### Finding the pressure that gives ZnCdF4 (Cmmm) a target volume per atom

I searched for the pressure that gives ZnCdF4 (Cmmm) a volume per atom of 12.999 Å³, accepting a deviation of 0.060 Å³. All runs used PBEsol with Quantum ESPRESSO 7.5. Please keep in mind that only 0, 3, 6, 9 and 12 GPa can be computed. Intermediate settings are not accessible.

At 0 GPa, the calculation gives 13.398 Å³.

At this point the result is too high. It is known that pressure lowers the volume per atom, so the search moves to 3 GPa. This gives 13.021 Å³. This agrees with 12.999 Å³ within the tolerance, so no further runs are needed.